We search 12 crystals of three elements for a band gap of 4.883 eV, within 0.200 eV, calculating one candidate at a time with PBE+D2 in Quantum ESPRESSO 7.5. Before these calculations, all structures had been relaxed with r2SCAN.

The table below gives the known mean atomic mass of every candidate.

| candidate | mean atomic mass (u) |
|---|---|
| Nb3AsP2 (Cm) | 69.26 |
| TiRu3O8 (Immm) | 39.92 |
| Sn2TeS3 (C2) | 76.87 |
| AlB3N4 (P6_3mc) | 14.43 |
| Y2Si2O7 (C2/m) | 31.45 |
| SiGeO4 (P2_1/c) | 27.45 |
| YAlO3 (R32) | 32.78 |
| SrRuO3 (Pnma) | 47.34 |
| Al2InN3 (Cmc2_1) | 35.13 |
| SiAs2O7 (P6_3/m) | 28.99 |
| LiSnN (P6_3mc) | 46.55 |
| Sc2BN3 (P6_3mc) | 23.79 |

The choice is guided by earlier results for crystals of three elements, in which a higher mean atomic mass mostly coincides with a smaller band gap.

A first calculation for Nb3AsP2 gives 0.000 eV. The value is too low, so we turn to Sc2BN3, whose mean atomic mass is lower at 23.79 u. Its result is 2.123 eV. The result falls short of the target. The next candidate therefore has a lower mean atomic mass: AlB3N4 (14.43 u), which gives 5.066 eV. The crystal matches the target value 4.883 eV within the tolerance, which ends the search.